### Finding the pressure that gives TiGeO4 (P-4m2) a chosen volume per atom

Which pressure yields a volume per atom of 9.7 Å³ (within 0.1 Å³) for TiGeO4 (P-4m2)? We answer with SevenNet-0 calculations in SevenNet. Runs are possible at 0, 2, 4 and 8 GPa, and at no other setting.

We start at 0 GPa and obtain 10.3 Å³. We know that pressure lowers the volume per atom. With the current value too high, this points to 4 GPa, which yields 10.0 Å³. A linear estimate puts the target at about 8.0 GPa. The closest available setting is 8 GPa, which yields 9.7 Å³. We accept this result, since it falls within the tolerance around the target 9.7 Å³. The search ends after three runs.